Which of these 10 crystals of three elements has a volume per atom of 11.104 Å³, within 0.900 Å³? We find out by calculating one candidate after another with PBE in the unnamed code. Known beforehand, the mean atomic mass of the candidates:

```
candidate         structure  mean atomic mass (u)
RbHgI3     cubic perovskite                 133.4
IrSi2Ge2             P3_121                  78.7
AgPdCl3                P4mm                  64.1
Zn7BeO8                  Cm                  37.2
WSi4B                P6/mmm                  51.2
KScSe2                 Pmmn                  60.5
BeCdS4                   C2                  41.6
KTe2C4               P6/mmm                  48.9
Si2Ge2P              P6/mmm                  46.5
Rb3Sb2P3              Pm-3m                  74.1
```

For crystals of three elements, earlier results point one way: a higher mean atomic mass mostly comes with a larger volume per atom. The choice of candidate follows this.

We start with KScSe2, which gives 26.771 Å³.

The result is above the target, so we move to a lower mean atomic mass. Zn7BeO8 has 37.2 u and gives 11.533 Å³.

So Zn7BeO8 is the answer, with 11.533 Å³. We needed two runs.